The aim here is to find the biaxial strain in the (001) plane that gives CoPtIrRuSi8 (Pmm2) a strain normal to the plane of 2.225 %, within 0.300 %. All runs use PBE, in the unnamed code. The calculations cover only the settings -2.4, -1.2, +1.2 and +2.4 %.

The search starts at +1.2 %. This gives -1.749 %. So far the value is too low. It is known that a crystal that is stretched in a plane usually gets thinner across it. The search therefore moves to -2.4 %, which gives 3.854 %.

A straight line through the last two runs reaches the target at about -1.4 %. The nearest setting available is -1.2 %. It gives 2.104 %. With this, the target is reached. Three runs were needed in total.